## Biaxial strain in the (100) plane as a control on the minimum direct gap of Lu2AsPO8 (I-4m2)

At which biaxial strain in the (100) plane does the minimum direct gap of Lu2AsPO8 (I-4m2) come to 4.38 eV, within 0.02 eV? We answer this with PBEsol calculations in ABINIT. Runs are available at -1.6, -0.8, 0, +0.8 and +1.6 % and at no other setting.

A first calculation at 0 % gives 4.19 eV. The result is too low. One point does not fix the direction, so we test +1.6 %, which yields 3.99 eV.

The last two runs define a straight line that hits the target at about -1.52 %. We calculate at the nearest available setting, -1.6 %, which gives 4.39 eV. This falls inside the tolerance, and no further run is needed.